We look for the biaxial strain in the (001) plane that brings the band gap of ZrTeS2 (Pm) to 0.18 eV, to within 0.03 eV, calculating with r2SCAN+D3(BJ) in GPAW. Only the settings 0, +1, +2 and +3 % were available for the calculations.

The search begins at 0 %, with a result of 0.00 eV. Our first run used the outermost setting there is, and the value it gave is too low. That leaves just one side to explore, so we move on to +2 %, which yields 0.37 eV. The straight line through the last two points meets the target at roughly +1.0 %. At +1 %, the closest available setting, the result is 0.20 eV. That is close enough to the target of 0.18 eV, and the search stops after three runs.

To keep track of them, the runs are listed here in the same order in which they were done.

```
strain (%)  band gap (eV)
0                    0.00
2                    0.37
1                    0.20
```